A search over crystals that contain sulfur for a target longitudinal speed of sound

The goal is a longitudinal speed of sound of 4.16 km/s, within 0.07 km/s. The candidates are 9 crystals that contain sulfur. We compute them one by one using PET-OMAD-S in UPET 0.3.1.

First, the known values. Earlier calculations give each candidate's mean nearest-neighbour distance, as listed here.

| candidate | mean nearest-neighbour distance (Å) |
|---|---|
| WS3 (P6/mmm) | 2.327 |
| Zn3Cd3Se5S (P3m1) | 2.473 |
| K2Li2TeS (Imma) | 2.819 |
| RbScS2 (R-3m) | 2.754 |
| Mg3CdSeS3 (R3m) | 2.475 |
| Zn2SO (P-4m2) | 2.088 |
| CdHgSeS (P3m1) | 2.559 |
| Mg2Zn3Hg3S8 (P3m1) | 2.400 |
| CdSn5S6 (C2/m) | 2.772 |

Earlier results for crystals that contain sulfur show a trend. Those with a larger mean nearest-neighbour distance mostly have a lower longitudinal speed of sound. We use this to guide the choice. We start with Zn3Cd3Se5S. The result is 3.93 km/s. Below target. We go to WS3, with its smaller mean nearest-neighbour distance of 2.327 Å, and get 5.43 km/s. Above target. We go to Mg2Zn3Hg3S8, with its larger mean nearest-neighbour distance of 2.400 Å, and get 4.12 km/s. That is close enough to the target. This crystal is the one, and it took three runs to find.